Task: find the shear strain between [1-100] and [0001] at which the minimum direct gap of PtS2 (CdI2 type) reaches 0.99 eV, within 0.01 eV. Calculations with r2SCAN+D3(BJ) in the unnamed plane-wave code answer this. Permitted settings for the runs are 0, +1.12, +2.25 and +3.38 %. Intermediate values are not available.

The first run, at 0 %, gives 1.04 eV. The first run already used a setting at the end of the range, and its value came out too high. That leaves only the settings on one side of it, so the next run uses +1.12 %. It gives 1.01 eV. A straight line through the last two runs reaches the target near +1.9 %. The nearest available setting, +2.25 %, gives 0.99 eV. That meets the target within the tolerance. The search stops here after three runs.